**Locating a target minimum direct gap among crystals of three elements**

To find a crystal among 15 crystals of three elements whose minimum direct gap is 3.3 eV, within 0.1 eV, we run HSE03 calculations in VASP 6.6.1 for one candidate at a time. Before these calculations, all structures were relaxed with PBEsol. The candidates and their known mean atomic mass are these:

| candidate | mean atomic mass (u) |
|---|---|
| GaBN2 (R3m) | 27.1 |
| Zn2TeSe (R3m) | 84.3 |
| HgZnTe2 (P-4m2) | 130.3 |
| FeSbO3 (R3c) | 45.1 |
| AgBiSe2 (R-3m) | 118.7 |
| GaI3O9 (P6_3) | 45.7 |
| W2MoSi6 (C222) | 70.2 |
| VPO5 (C2/c) | 23.1 |
| MgCdS2 (R3m) | 50.2 |
| CsCu2F3 (Cmcm) | 52.8 |
| BaTiS3 (R3m) | 56.3 |
| ZrTiO4 (Cmmm) | 33.8 |
| LiZnN (half-Heusler) | 28.8 |
| ZnSnSb2 (I-42d) | 106.9 |
| AlBAs2 (R3m) | 46.9 |

Earlier results for crystals of three elements show that those with a higher mean atomic mass mostly have a smaller minimum direct gap. This guides the choice of the next candidate.

For CsCu2F3, the first candidate, the result is 2.3 eV. The value lies below the target, so the next candidate should have a lower mean atomic mass. We choose GaBN2 (27.1 u) and obtain 4.5 eV. Following a straight line through the previous two results leads to a mean atomic mass of about 41.1 u, so the next candidate is FeSbO3, at 45.1 u. It gives 2.6 eV. A linear estimate from the last two results suggests a mean atomic mass near 38.5 u. The closest remaining candidate is ZrTiO4, at 33.8 u, which yields 3.5 eV. Here the search comes to an end without success. According to the guiding rule and the values computed so far, the wanted crystal should have a mean atomic mass from 33.8 u to 45.1 u, but no untried candidate lies in that range. The nearest result was that of ZrTiO4, 3.5 eV.